## Screening crystals of four elements for a target maximum zone-centre phonon frequency without LO shift

We search 9 crystals of four elements for one with a maximum zone-centre phonon frequency without LO shift of 773.90 cm⁻¹ within 20.00 cm⁻¹, calculating maximum zone-centre phonon frequency without LO shift with MACE-MPA-0 in MACE 0.3.16 for one candidate at a time. The following table lists the known mean atomic mass of each candidate.

```
candidate   structure  mean atomic mass (u)
Sr2ZrNbO6        I4/m                 45.54
Bi4SbBrO4        C2/m                110.16
TiCo3Rh3Mo      P-4m2                 78.67
MgHfAl2O6       I-42m                 35.28
NbCrS2O2         Cmmm                 40.17
KHf2BiO6       P4/mmm                 70.11
Ba2TaSbO6      P4/mmm                 67.34
BaSrAl2As2         Pm                 71.46
SrCaZr2O6       I-42m                 40.61
```

Among crystals of four elements, previous calculations indicate that those with a higher mean atomic mass mostly have a lower maximum zone-centre phonon frequency without LO shift, which is used to select the next candidate.

For BaSrAl2As2, the first candidate, the calculated maximum zone-centre phonon frequency without LO shift is 263.70 cm⁻¹. The result is too low. Next is a crystal with a lower mean atomic mass: MgHfAl2O6, with 35.28 u. It gives 888.07 cm⁻¹. A linear estimate in mean atomic mass gives about 41.90 u. The best match left is SrCaZr2O6 (40.61 u), with 771.89 cm⁻¹. As this result lies within tolerance of the target value, this crystal is the one sought.